Among 10 point defects in crystals that contain yttrium, the aim was to find one whose defect formation energy is 3.924 eV, give or take 0.300 eV. Each candidate was calculated in turn with PET-OMat-S, using UPET.

The candidates' outward shifts of the neighbours, from calculations done earlier, are set out in this table:

| candidate | crystal structure | defect | mean outward shift of neighbours (Å) |
|---|---|---|---|
| Y2ScInN4 | R3m | In vacancy, cell of 31 atoms | 0.1 |
| LaYGeO5 | Pc | Ge vacancy (site 1 of 2), cell of 31 atoms | 0.4 |
| YSc2InN4 | P2/m | In-on-Y antisite, cell of 32 atoms | 0.0 |
| YSc2Al2InN6 | P1 | Sc vacancy (site 2 of 2), cell of 35 atoms | 0.3 |
| YSc6InN8 | Cmmm | N vacancy (next to 1 In, 4 Sc and 1 Y), cell of 31 atoms | 0.0 |
| YAlO3 | R32 | Y vacancy, cell of 39 atoms | 0.2 |
| YTiGe | P4/nmm | Y vacancy, cell of 23 atoms | 0.0 |
| YAl2 | cubic Laves | Y vacancy, cell of 23 atoms | 0.0 |
| YMg | P-6m2 | Y vacancy (next to 3 Mg and 9 Y), cell of 23 atoms | 0.0 |
| YScAl2N4 | P2/m | Y vacancy, cell of 31 atoms | 0.0 |

Past results for point defects in crystals that contain yttrium show the outward shift of the neighbours and defect formation energy rising together for the most part, with a larger outward shift of the neighbours generally meaning a higher defect formation energy. That shaped the order of the search.

1. For the In vacancy in Y2ScInN4, the first candidate, the defect formation energy came out as 4.699 eV.
2. That is too high, so the next candidate had a smaller outward shift of the neighbours: the In-on-Y antisite in YSc2InN4, at 0.0 Å. It gave 4.032 eV.

So this is the crystal in question, and the search ended after two runs.